# Crystals of two elements screened for a wanted minimum direct gap

This section identifies which of 8 crystals of two elements has a minimum direct gap of 6.5 eV, within 0.2 eV. We calculated candidates one by one with HSE03 in VASP. The crystal structures had been relaxed beforehand with r2SCAN+D3(BJ). The known mean atomic mass of every candidate is listed below.

```
candidate,structure,mean atomic mass (u)
ZrSe2,CdI2 type,83.1
BeS,zinc blende,20.5
MgSe2,Pa-3,60.7
BeCl2,Ibam,26.6
PtO2,CdI2 type,75.7
HgI,I4/mmm,163.7
BeS,P-3m1,20.5
ZrSe2,P2_1/c,83.1
```

Among crystals of two elements, a higher mean atomic mass mostly goes with a smaller minimum direct gap, according to earlier results. This trend guided the search. For ZrSe2 (P2_1/c), the first candidate, the minimum direct gap is 1.2 eV. The value is too low. The next candidate, BeS (zinc blende), has a lower mean atomic mass of 20.5 u and gives 6.6 eV. This crystal meets the target of 6.5 eV, and the search ends.